Among 10 crystals that contain bromine, which one has a bulk modulus of 58.11 GPa (within 2.00 GPa)? We compute candidates singly with MACE-MPA-0 in MACE 0.3.16. For each candidate, the table gives the mean nearest-neighbour distance known from earlier calculations.

| candidate | structure | mean nearest-neighbour distance (Å) |
|---|---|---|
| KMgHBr2 | Pmmm | 2.5623 |
| Ta4PBr | P4mm | 2.7344 |
| CsBaBr3 | Pnma | 3.3413 |
| Cs3Rb3Br2O2 | Fmmm | 3.0604 |
| InSnBrO3 | Pmmm | 2.1540 |
| Sn8Sb4Br3Cl | R-3m | 3.1151 |
| CaMnPBr | P4/mmm | 2.7013 |
| Ta4BrN | P4mm | 2.5073 |
| Y2PBr2Cl | P4/mmm | 2.7996 |
| Li6BrClO2 | P4/mmm | 2.1334 |

Earlier results for crystals that contain bromine show that those with a larger mean nearest-neighbour distance mostly have a lower bulk modulus. We use this to guide the choice.

Y2PBr2Cl comes first. Its bulk modulus is 48.72 GPa. The result falls short of the target. Next comes Ta4PBr, whose mean nearest-neighbour distance is smaller at 2.7344 Å, and it yields 58.87 GPa. That matches the target 58.11 GPa within the tolerance, and the search stops at this crystal after two runs.